To establish the pressure that gives ScAlN2 (P4/mmm) a density of 4.138 g/cm³, within 0.008 g/cm³, a series of PBE calculations is run in CP2K. Calculations are available only at 0, 3, 6 and 9 GPa.

The first run, at 6 GPa, gives 4.190 g/cm³.
The value obtained so far is too high. Since pressure raises the density, the next setting is 0 GPa, which gives 4.079 g/cm³.
A straight line through the last two runs reaches the target at about 3.2 GPa. The nearest available setting lies at 3 GPa, where the result is 4.135 g/cm³.
This is within the tolerance of the target, and the search ends here.

For reference, all runs are collected in the table below in chronological order.

| pressure (GPa) | density (g/cm³) |
|---|---|
| 6 | 4.190 |
| 0 | 4.079 |
| 3 | 4.135 |